The goal here is to find the pressure at which Ti4CdP4S (I4/mmm) has a lattice parameter a of 8.573 Å, within 0.030 Å. We answer this with PBEsol, using VASP 6.6.1. The set of allowed settings is limited to 0, 4, 8 and 16 GPa.

As a starting point, we take 0 GPa. The result is 8.630 Å.

To correct a value that is too high, we use the fact that pressure usually shortens the lattice parameters. This leads to 4 GPa, and the run gives 8.468 Å.

Since 0 GPa and 4 GPa are neighbours and their results bracket 8.573 Å without either being close enough, no setting satisfies the tolerance. We report 0 GPa as the closest, with 8.630 Å, and note that linear interpolation gives about 1.4 GPa for the target.